# Searching crystals of space group P3m1 for a wanted minimum direct gap

Our aim was to find a candidate among 11 crystals of space group P3m1 with a minimum direct gap within 0.050 eV of 0.308 eV. The calculations were done one crystal at a time in VASP 6.6.1 with PBEsol.

Earlier calculations give us the formation energy of each candidate, listed in the following table.

```
candidate	formation energy (eV/atom)
YScAlN3	-1.634
ZnCd3Se4	-0.565
LaY2GaO6	-2.995
Cd3SnTeSe3	-0.389
CdPbTe2	-0.223
MgZn7Se2S6	-0.839
YScAl2In2N6	-0.934
LaYSe3	-1.854
Cd4SiGeO8	-1.597
MgCdHgTe3	-0.441
Zn4CdS5	-0.755
```

To pick candidates, we used a trend from earlier results for crystals of space group P3m1. There, a higher formation energy mostly comes with a smaller minimum direct gap. For LaY2GaO6, our first candidate, we get a minimum direct gap of 2.150 eV. This is too high, so next we tried a crystal with a higher formation energy: MgCdHgTe3, whose formation energy is -0.441 eV/atom. It gives 0.293 eV. The result for MgCdHgTe3, 0.293 eV, is within the tolerance, so MgCdHgTe3 is our answer. The search took two runs.